The task is to find, among 15 crystals of four elements, a crystal with a mean nearest-neighbour distance of 2.348 Å, give or take 0.030 Å. Calculations with MACE-MPA-0, carried out in MACE, are made for one candidate after another. The following table gives the known mean atomic mass of each candidate.

```
candidate          mean atomic mass (u)
Sc4InBN6 (P3m1)                      32
Ba2VSiO6 (P4/mmm)                    45
KFeNiAs2 (I-4m2)                     61
RuGePb2O6 (I4/m)                     68
La2CuSnO6 (R-3)                      56
HfSi2GeSe8 (P3m1)                    78
Al2Cd3SnO8 (Cm)                      46
Sr3Zr2TiO9 (Cmmm)                    42
BaGe2PbO6 (Fm-3m)                    59
AlGa2InSb4 (R3m)                     96
CaIn2SbP (P6_3mc)                    84
LuYSc2O6 (Imm2)                      45
Sc2TiGeO7 (Cm)                       29
Sr2ScNbO6 (Pmm2)                     41
Ge2PNO (Cc)                          41
```

Among crystals of four elements, a higher mean atomic mass has mostly gone together with a larger mean nearest-neighbour distance in earlier results, and the search uses this to decide which candidate to try.

The first candidate is RuGePb2O6, and its mean nearest-neighbour distance comes out as 2.091 Å.

Being below the target, the result points toward a higher mean atomic mass, so we calculate CaIn2SbP (84 u) and find 2.825 Å.

The linear estimate based on the two most recent results is a mean atomic mass of about 74 u. HfSi2GeSe8 comes closest among the remaining crystals, at 78 u, and gives 2.332 Å.

With that, the search is over, since this crystal matches the target within the tolerance after three runs.